**Which of the crystals that contain potassium has the wanted elastic constant C13**

Target: an elastic constant C13 of 18.30 GPa, within 0.70 GPa. Candidates: 11 crystals that contain potassium. Each is calculated in turn with PBE in CP2K.

Earlier calculations give the volume per atom of each candidate:

\begin{tabular}{lrr}
\hline
candidate & structure & volume per atom (Å³) \\
\hline
KTlI2 & P-3m1 & 46.122 \\
KTlBr2 & P-3m1 & 38.471 \\
KNaTa2O6 & P4/mmm & 12.602 \\
KAsS2 & R-3m & 23.606 \\
KSbS2 & R-3m & 26.853 \\
KTlCl2 & P-3m1 & 33.770 \\
K2CaIN & P4/mmm & 31.551 \\
KNbS3 & R3m & 24.452 \\
KScTeS & R3m & 27.795 \\
KLuF4 & R-3m & 16.125 \\
KLuS2 & R-3m & 25.067 \\
\hline
\end{tabular}

The choice is guided by earlier results for crystals that contain potassium: where the volume per atom is larger, the elastic constant C13 is mostly lower. The first candidate is KSbS2, with an elastic constant C13 of 23.89 GPa. Too high. Next comes KScTeS, with a larger volume per atom of 27.795 Å³. Result: 20.54 GPa. The result exceeds the target, so a crystal with a larger volume per atom follows. K2CaIN, with 31.551 Å³, gives 12.38 GPa. After three runs, no match has been found. The results and the guiding rule place the volume per atom of the wanted crystal between 27.795 Å³ and 31.551 Å³, but no untried candidate lies in that interval. The nearest value came from KScTeS: 20.54 GPa.